Among 11 crystals of space group P6_3/mmc, we look for one with a band gap of 4.381 eV within 0.200 eV. HSE06 calculations in VASP 6.6.1 handle one candidate after the other. All structures use geometries that r2SCAN relaxed beforehand.

The mean atomic mass is available in advance for every candidate and appears in the table below.

```
candidate	mean atomic mass (u)
Hf2PbC	144
TaPbS2	113
PbSe	143
MgMoN2	37
K3Sb	60
ScAl3C3	23
CsNiCl3	60
C	12
TaSnS2	91
Hf2InC	121
MgCrN2	26
```

This trend holds for crystals of space group P6_3/mmc in earlier results: as the mean atomic mass gets higher, the band gap mostly gets smaller. It guides which candidate comes next.

We start with MgMoN2, whose band gap comes out as 1.264 eV. That is too low, so the next candidate has a lower mean atomic mass: C, at 12 u. It gives 4.391 eV. This crystal reaches the target of 4.381 eV within the tolerance, and the search stops.